Crystals of space group R32 screened by minimum direct gap

This search looked for a crystal among 15 crystals of space group R32 whose minimum direct gap came to 4.382 eV within 0.200 eV, calculating each candidate in turn with PBE in FLEUR. The crystal structures had been relaxed beforehand with PBEsol.

The mean atomic mass was already known for every candidate, as listed below.

| candidate | mean atomic mass (u) |
|---|---|
| CaHfAl2O6 | 36.9 |
| CdSnO3 | 55.8 |
| LaLuAl2O6 | 46.4 |
| Lu2YScO6 | 58.0 |
| MgSiO3 | 20.1 |
| YSc2InO6 | 39.0 |
| YAlO3 | 32.8 |
| AlInO3 | 38.0 |
| SrZrAl2O6 | 32.9 |
| ZnSnO3 | 46.4 |
| Ta2CuAgO6 | 62.9 |
| KLiTa2O6 | 50.4 |
| LaYAl2O6 | 37.8 |
| LaScAl2O6 | 33.4 |
| ZnSiO3 | 28.3 |

Among crystals of space group R32, a higher mean atomic mass had mostly gone with a smaller minimum direct gap in earlier results, and the candidates were chosen accordingly.

First, KLiTa2O6 was calculated, giving 2.661 eV. This was too low, so a crystal with a lower mean atomic mass came next: CaHfAl2O6, with 36.9 u. It gave 3.952 eV. Following a straight line through the two latest results, the target lay at a mean atomic mass of about 32.4 u. YAlO3, at 32.8 u, was the nearest of those left and gave 4.378 eV. With this result, the crystal that had been sought was found after three runs.